### Selection of crystals that contain molybdenum by volume per atom

Calculations with r2SCAN+D3(BJ) in VASP 6.6.1 are made, one candidate after another, to find which of 15 crystals that contain molybdenum reaches a volume per atom of 23.06 Å³ within 0.20 Å³.

As a guide, the table below gives the mean atomic mass, which is known for every candidate:

```
candidate	structure	mean atomic mass (u)
WMoTeSe3	P3m1	107.38
Mo2N	R-3m	68.64
TiMoS4	Cm	45.34
Mo2Se3S	P3m1	76.81
Mo4Se3S5	Cm	65.08
Hf2Mo2Te5S3	Pm	106.92
NbMoSe4	P-3m1	84.12
WMoSe4	Pm	99.28
TaMoTe2S2	P-6m2	99.37
MoTeSe	C2/m	100.84
WMoSeS3	Cm	75.82
Re2Mo2Se7S	P3m1	95.76
Mo2TeSe3	P-6m2	92.74
NbW2MoS8	P3m1	67.75
W2Mo2TeSe4S3	Pm	91.60
```

The choice follows a trend seen in earlier results for crystals that contain molybdenum, in which a higher mean atomic mass mostly goes with a larger volume per atom. Mo2TeSe3 is calculated first and gives 21.62 Å³. A higher mean atomic mass is called for, as the last value was too low. For MoTeSe, with a mean atomic mass of 100.84 u, the calculation gives 23.13 Å³. Since this result is within the tolerance, the crystal in question is the one looked for.